Screening crystals that contain cobalt by formation energy

PBEsol calculations in the unnamed plane-wave code are run on 9 crystals that contain cobalt, one at a time, until one shows a formation energy of -0.024 eV/atom within 0.006 eV/atom.

The mean atomic mass of each candidate is known in advance and given below.

| candidate | structure | mean atomic mass (u) |
|---|---|---|
| FeCo | CsCl type | 57 |
| Fe4CoNi3 | R3m | 57 |
| Fe3Co10Ni | P3m1 | 58 |
| CoPt | CsCl type | 127 |
| CoRuMo2 | P4/mmm | 88 |
| Co8PdRu | P2/c | 68 |
| Fe3Co10Pt | P3m1 | 68 |
| Co2NiPd | R-3m | 71 |
| Al4CoNi2Rh | Pmmm | 48 |

In earlier results on crystals that contain cobalt, the formation energy was mostly higher for those with a higher mean atomic mass. This trend guides the choice.

For Fe3Co10Pt, the first candidate, the calculated formation energy is 0.079 eV/atom.

Since the value exceeds the target, we pick Fe3Co10Ni, with a lower mean atomic mass of 58 u. Its result is 0.044 eV/atom.

The result lies above the target. A crystal with a lower mean atomic mass comes next, Al4CoNi2Rh (48 u), and gives -0.740 eV/atom.

Since the value falls short of the target, we pick FeCo, with a higher mean atomic mass of 57 u. Its result is -0.028 eV/atom.

This is the crystal the search was looking for. It took four runs.